Finding a wanted maximum zone-centre phonon frequency without LO shift among crystals of space group P2/m

Among 10 crystals of space group P2/m, we look for a maximum zone-centre phonon frequency without LO shift of 199.0 cm⁻¹, with a tolerance of 4.0 cm⁻¹. The maximum zone-centre phonon frequency without LO shift is calculated with PBE+D3(BJ) in the unnamed plane-wave code, one crystal after another.

For each candidate the volume per atom is already known from earlier calculations:

| candidate | volume per atom (Å³) |
|---|---|
| HfTaSe4 | 22.4 |
| NbPtS4 | 18.9 |
| TiSnS4 | 20.5 |
| In4Te3S3 | 26.3 |
| GeSeS | 20.9 |
| TaPtS4 | 19.1 |
| InCuBr4 | 26.6 |
| ZrPtSe2S2 | 21.3 |
| VPtS4 | 17.4 |
| ZrSnS4 | 22.3 |

Earlier work on crystals of space group P2/m shows that their maximum zone-centre phonon frequencies without LO shift mostly fall as their volumes per atom grow, so the volume per atom of a candidate is a fair guide to its maximum zone-centre phonon frequency without LO shift. For ZrSnS4, the first candidate, the maximum zone-centre phonon frequency without LO shift is 327.9 cm⁻¹. This is too high, so we go to a crystal with a larger volume per atom: InCuBr4, whose volume per atom is 26.6 Å³. It gives 200.4 cm⁻¹. This crystal meets the target of 199.0 cm⁻¹, so the search stops after two runs.